**Finding the pressure that gives La2SnS2N2 (P-6m2) a chosen lattice parameter c**

The aim is to find the pressure at which the lattice parameter c of La2SnS2N2 (P-6m2) reaches 11.98 Å, within 0.01 Å. Calculations with revPBE+D3(BJ) in SIESTA are used to answer this. At settings other than 0, 1, 2 and 3 GPa, no runs could be done.

Starting at 0 GPa gives a value of 12.05 Å.

Up to this point the value was too high. It is known that pressure usually shortens the lattice parameters, so the search moved to 2 GPa and obtained 11.98 Å. The result lies close enough to 11.98 Å to count as a match, and the search stopped here.